Screening crystals that contain beryllium for maximum zone-centre phonon frequency without LO shift

Which of 11 crystals that contain beryllium has a maximum zone-centre phonon frequency without LO shift of 468 cm⁻¹, within 20 cm⁻¹? The maximum zone-centre phonon frequency without LO shift is calculated with MACE-MPA-0 in MACE 0.3.16, one candidate at a time. For each candidate, the mean nearest-neighbour distance is known from earlier calculations:

```
candidate   structure  mean nearest-neighbour distance (Å)
Be3HgTe2S2        R3m                               2.3364
BeSnPb2Te4       P2/m                               2.9044
Zn2BeHgS4        P3m1                               2.2912
TaVBe2B2        P-6m2                               2.0389
ZnBeS2           P3m1                               2.1759
BeO          wurtzite                               1.6582
ZnBeCdS3         P3m1                               2.2649
ZnBePb2As4      I-42m                               2.4270
Be2HgS3        P6_3mc                               2.1667
TaVBe2Ga2       P-6m2                               2.3649
BeSnSe2          R-3m                               2.6333
```

For crystals that contain beryllium, earlier results link the mean nearest-neighbour distance to the maximum zone-centre phonon frequency without LO shift: where the mean nearest-neighbour distance is larger, the maximum zone-centre phonon frequency without LO shift is mostly lower. The choice of candidates follows this.

For Be2HgS3, the first candidate, the maximum zone-centre phonon frequency without LO shift comes out as 595 cm⁻¹. Too high, so the search moves to a larger mean nearest-neighbour distance. TaVBe2Ga2, with 2.3649 Å, gives 558 cm⁻¹. By a straight line through the two latest results, the target lies near a mean nearest-neighbour distance of 2.8470 Å. The nearest remaining candidate is BeSnPb2Te4, with 2.9044 Å, which gives 351 cm⁻¹. The last two results, joined by a straight line, point to a mean nearest-neighbour distance of about 2.5995 Å. BeSnSe2, at 2.6333 Å, is the closest left and gives 244 cm⁻¹. With BeSnSe2, the result moves the wrong way despite the rule of thumb, so the mean nearest-neighbour distance does not explain everything. The search proceeds. With the value too low, the next candidate is ZnBePb2As4, with a smaller mean nearest-neighbour distance (2.4270 Å). It yields 479 cm⁻¹. This is the crystal sought. The search took five runs.